# Selecting from crystals of space group Pm-3m by elastic constant C44

Using PBEsol in Quantum ESPRESSO, candidates from 13 crystals of space group Pm-3m are calculated one after another until one has an elastic constant C44 of 188 GPa, within 7 GPa. Known mean nearest-neighbour distance of the candidates, from earlier calculations, is listed below.

\begin{tabular}{lr}
\hline
candidate & mean nearest-neighbour distance (Å) \\
\hline
Hf3NbC4 & 2.2823 \\
La3TlC & 2.7979 \\
Sc3SnB & 2.4900 \\
Sr3BiN & 2.7991 \\
Sc3InC & 2.4371 \\
HfNb3CN3 & 2.2125 \\
Ca3SbN & 2.6006 \\
Sc3GaPb & 2.7049 \\
Sc3AlO & 2.3476 \\
Ti3TaC4 & 2.1680 \\
Y3PbC & 2.6283 \\
Ba3GeSe4 & 3.1942 \\
Ta3AlC & 2.3007 \\
\hline
\end{tabular}

Guide for crystals of space group Pm-3m, from earlier results: a larger mean nearest-neighbour distance mostly comes with a lower elastic constant C44. The search starts with Ba3GeSe4, which gives 13 GPa. Too low. Next comes Sc3AlO, with a smaller mean nearest-neighbour distance of 2.3476 Å, giving 73 GPa. Too low, so next is Ti3TaC4, with its smaller mean nearest-neighbour distance (2.1680 Å). It comes out at 189 GPa. That matches the target of 188 GPa, so this is the crystal sought. The search ends after three runs.